Here we search 9 crystals that contain gallium for one with a minimum optical phonon frequency of 143.38 cm⁻¹, with a tolerance of 3.00 cm⁻¹. Each step is a PBE calculation in ABINIT for a single candidate. Here is the volume per atom for each candidate, as found in earlier calculations.

```
candidate  structure  volume per atom (Å³)
SrGaSnH         P3m1                  22.6
ScAl2GaN4      P-42m                  11.9
GaBP2            R3m                  16.1
SrGaSiH         P3m1                  19.0
Ga2O3           R-3c                  10.0
AlGaSbAs        P3m1                  26.8
ScGa2InO6         R3                  11.3
GaAs        wurtzite                  23.8
GaInN2          P3m1                  13.9
```

When we look at earlier results for crystals that contain gallium, a larger volume per atom tends to go with a lower minimum optical phonon frequency. That gives us a sensible way to choose.

First up is AlGaSbAs, for which we obtain 52.15 cm⁻¹. We are below the target, so we go to GaInN2, whose volume per atom of 13.9 Å³ is smaller. This gives 105.57 cm⁻¹. To bring the value up toward the target, we try Ga2O3, with a smaller volume per atom of 10.0 Å³. The result is 141.94 cm⁻¹. This lies within the tolerance, so the search ends with this crystal.